**Screening crystals that contain gallium for a target minimum direct gap**

Worked exercise: from a list of 10 crystals that contain gallium, identify one with a minimum direct gap of 6.02 eV, give or take 0.10 eV. The calculations use r2SCAN in the unnamed code and are done one by one.

For each candidate the volume per atom has been calculated before, and the values are listed in the table.

```
candidate          volume per atom (Å³)
Li2AlGaO4 (C2/m)                    8.4
AlGa6InN8 (Pm)                     11.7
YAl2GaN4 (I4/mmm)                  10.6
TaNbGa2O8 (P2)                     10.6
Ga5As3P2 (R3m)                     21.7
LiGaSe2 (I-42d)                    23.3
Ga2Cu2Te3S (C2)                    24.9
GaInBN3 (P3m1)                     10.9
AlGa3Sb4 (Amm2)                    29.0
GaCu2BS4 (I-42m)                   16.2
```

For crystals that contain gallium, earlier results indicate that the minimum direct gap is mostly smaller where the volume per atom is larger. We let this steer the search. The search opens with Ga2Cu2Te3S, which gives 0.77 eV. Since the value is too low, we choose Li2AlGaO4, with a smaller volume per atom of 8.4 Å³, and obtain 5.99 eV. The answer is Li2AlGaO4, which gives 5.99 eV. This took two runs.